It is to be determined at which biaxial strain in the (001) plane a density of 7.316 g/cm³ ± 0.010 g/cm³ is obtained for Zr5TiN6 (Pmmm). PBEsol calculations are run in VASP 6.6.1 for this. Runs may be carried out at -3, -2, -1 and 0 %, and at no other settings.

A first run at 0 % gives 7.115 g/cm³. It is known that stretching a crystal usually lowers its density. With the current value too low, the search was therefore moved to -1 %, which gave 7.210 g/cm³.

A straight line through the last two runs reaches the target at about -2.1 %. The nearest available setting, -2 %, gives 7.310 g/cm³. The result lies close enough to the target, and no further runs are needed. In total, three runs were made.